The task is to find, among 9 crystals of space group P-4m2, a crystal with a minimum optical phonon frequency of 340.59 cm⁻¹, within 9.00 cm⁻¹. Candidates are calculated one after another with r2SCAN in VASP.

Values of the bulk modulus from earlier calculations are available for all candidates and are listed below.

```
candidate   bulk modulus (GPa)
Hg2SeS                   53.51
GaAlN2                  201.34
Si7C                    111.23
Cd2TeSe                  45.80
InBAs2                   83.29
GaBN2                   267.94
In3CuP2Te2               57.67
Mg2SeS                   55.43
GaAlAs2                  74.59
```

In earlier results for crystals of space group P-4m2, the bulk modulus and the minimum optical phonon frequency mostly rise together: a higher bulk modulus goes with a higher minimum optical phonon frequency. This is used to select the next candidate.

The search opens with In3CuP2Te2. Its minimum optical phonon frequency is 50.00 cm⁻¹. The value is below the target, which points to a higher bulk modulus. Accordingly, GaBN2 (bulk modulus 267.94 GPa) is calculated and gives 341.38 cm⁻¹. With this value the target of 340.59 cm⁻¹ is met within the tolerance, and this crystal is taken as the one sought.